Searching point defects in crystals that contain carbon for a given defect formation energy

I searched 11 point defects in crystals that contain carbon for a defect formation energy of 0.823 eV, with a tolerance of 0.200 eV, calculating one candidate at a time with PET-OMat-S in UPET. Here is the outward shift of the neighbours for each candidate, taken from earlier calculations:

```
candidate	crystal structure	defect	mean outward shift of neighbours (Å)
Nb2Si3C5	Imm2	C vacancy (site 2 of 3), cell of 29 atoms	-0.15
Zr2HfCN2	P3m1	Hf vacancy, cell of 23 atoms	0.10
TaNbCN	P3m1	C-on-N antisite, cell of 36 atoms	0.01
AlMo4P2C	P-3m1	Mo vacancy (next to 3 P), cell of 31 atoms	-0.18
Si5Ge2C3	R3m	C-on-Si antisite (site 5 of 5), cell of 30 atoms	-0.21
GaMo2C	P6_3/mmc	C vacancy, cell of 31 atoms	-0.09
ScAlTeC	R3m	Al vacancy, cell of 27 atoms	0.53
Si5Ge3C2	R3m	C vacancy (site 2 of 2), cell of 29 atoms	-0.23
Zr4WC5	R-3m	C vacancy (site 2 of 3), cell of 29 atoms	0.10
Hf2TiCN2	P-3m1	N vacancy, cell of 23 atoms	0.07
Zr4AlGaC2	P-6m2	Zr vacancy (site 2 of 2), cell of 31 atoms	0.15
```

I chose the next candidate using a trend from earlier results: for point defects in crystals that contain carbon, a larger outward shift of the neighbours mostly means a higher defect formation energy.

I began with the C vacancy in GaMo2C. Its defect formation energy comes out at 0.278 eV. The value is too low, so the C-on-N antisite in TaNbCN is tried next for its larger outward shift of the neighbours of 0.01 Å. It gives 0.928 eV. This crystal is the one I was searching for.